Here the goal is a mean nearest-neighbour distance of 2.1735 Å for Ba2TaInO6 (P4/mmm), within 0.0020 Å, and the setting to vary is share of Ba replaced by Sr. All runs use PBE in VASP 6.6.1. Runs were only possible at 0, 25, 50, 75 and 100 %, so the answer is limited to those points.

First try: 100 %, which gives 2.1668 Å.
With the first run at the end of the range already too low, the search could only move one way. Running 50 % gave 2.1853 Å.
From a linear estimate through the last two runs, the target should be near 82 %. The closest available setting, 75 %, gives 2.1740 Å.
Close enough: the result is within tolerance, and three runs were needed in total.